Finding the share of Si replaced by Ge that gives Si3N4 (Fd-3m) a target mean nearest-neighbour distance

At what share of Si replaced by Ge does the mean nearest-neighbour distance of Si3N4 (Fd-3m) come to 1.9282 Å, within 0.0060 Å? To find out, we ran PBEsol calculations in VASP at several settings. The settings open to us are 0, 33.3, 66.7, 83.3 and 100 %, and no runs are possible in between.

At 66.7 %, the first calculation yields 1.8948 Å. The value is too low, and one run cannot show which direction helps, so we add a run at 100 %, giving 1.9244 Å. With that, the result sits within the tolerance of the target, and the search closes after two runs.